This entry determines, by calculations with PBE in VASP, the biaxial strain in the (001) plane that brings the density of HfTi2VO8 (Cm) to 4.86 g/cm³ within 0.02 g/cm³. Calculations are available at the following settings only: -3, -1.5, 0, +1.5 and +3 %.

Starting at 0 %, one obtains 4.94 g/cm³. It is known that stretching a crystal usually lowers its density. With the current value too high, the appropriate next setting is therefore +1.5 %, giving 4.85 g/cm³. The result meets the target within the tolerance, and the search stops here, after two runs.